## Ga5As2P3 (R3m): setting the band gap by biaxial strain in the (0001) plane

The question is which biaxial strain in the (0001) plane brings the band gap of Ga5As2P3 (R3m) to 0.95 eV, within 0.02 eV. Calculations with PW91 in SIESTA answer it. The geometries are PBE-relaxed. The set of possible settings is limited to -1.2, 0, +1.2 and +2.4 %.

First setting: +2.4 %. Result: 0.61 eV. The first setting lay at the edge of the range. The resulting value was too low. The search could only continue in one direction. It continued with 0 %. The value there is 0.95 eV. The value falls inside the tolerance. The search took two runs in all.